Among 12 films that contain selenium, the task is to find a crystal whose ionisation energy is 4.88 eV to within 0.06 eV. The ionisation energy is calculated with r2SCAN, in the unnamed code, candidate by candidate.

The table sets out the mean nearest-neighbour distance of every candidate, as known from earlier calculations.

\begin{tabular}{lrrr}
\hline
candidate & crystal structure & film & mean nearest-neighbour distance (Å) \\
\hline
Li3AlGa2Se3S3(010) & Cm & 11.0 Å & 2.3729 \\
SnPb2Se3(100) & Immm & 8.5 Å & 2.7968 \\
Zn2BeSe2S(11-20) & P3m1 & 5.7 Å & 2.2401 \\
ThSeO(100) & P4/nmm & 8.0 Å & 2.5299 \\
Cd2HgSeS2(010) & Cm & 8.3 Å & 2.5082 \\
In2CuAsSe2(100) & I-4m2 & 4.2 Å & 2.4828 \\
Zn4CdTeSe4(11-20) & R3m & 6.1 Å & 2.4532 \\
Sc2Ge2Te4Se(010) & Cm & 5.8 Å & 2.6948 \\
Zn5Te4Se(11-20) & R3m & 4.2 Å & 2.5105 \\
Zn4TeSe2S(100) & I-42m & 8.5 Å & 2.3331 \\
ZnCdSeS(11-20) & R3m & 8.0 Å & 2.4117 \\
Pb5Te2Se2S(11-20) & R3m & 6.6 Å & 2.8006 \\
\hline
\end{tabular}

The choice is guided by earlier results for films that contain selenium: where the mean nearest-neighbour distance is larger, the ionisation energy is mostly lower.

The search starts with Pb5Te2Se2S(11-20), which gives 4.75 eV.

As the value is below the target, SnPb2Se3(100) is chosen next for its smaller mean nearest-neighbour distance of 2.7968 Å. It yields 4.63 eV.

The result for SnPb2Se3(100) moved away from the target, against the rule of thumb, so the mean nearest-neighbour distance is not all that counts. The search continues. As the value is below the target, ThSeO(100) is chosen next for its smaller mean nearest-neighbour distance of 2.5299 Å. It yields 4.84 eV.

The result is close enough to the target, and the search among crystals stops here.